Calculations with PBEsol, run in Quantum ESPRESSO, are made one candidate at a time to find which of 10 crystals that contain iodine reaches a refractive index of 2.6, within 0.1.

The band gap of each candidate is known from earlier calculations and is listed below.

| candidate | band gap (eV) |
|---|---|
| MgAlSe2I (P2/m) | 1.03 |
| KI (rock salt) | 3.89 |
| Cs2NaScI6 (Fm-3m) | 2.22 |
| Li4H3I (Pm-3m) | 3.40 |
| RbI (rock salt) | 3.79 |
| KNa3I4 (Pm-3m) | 3.44 |
| LiI (rock salt) | 4.30 |
| CsI (rock salt) | 3.91 |
| TlI (rock salt) | 1.75 |
| NaI (rock salt) | 3.58 |

Earlier results for crystals that contain iodine show that those with a larger band gap mostly have a lower refractive index. This guides the choice of candidates.

1. For Cs2NaScI6, the first candidate, the calculated refractive index is 2.0.
2. This is too low, so a crystal with a smaller band gap is tried next: MgAlSe2I, whose band gap is 1.03 eV. It gives 2.6.

The result is close enough to 2.6, so this crystal is the one the search was looking for.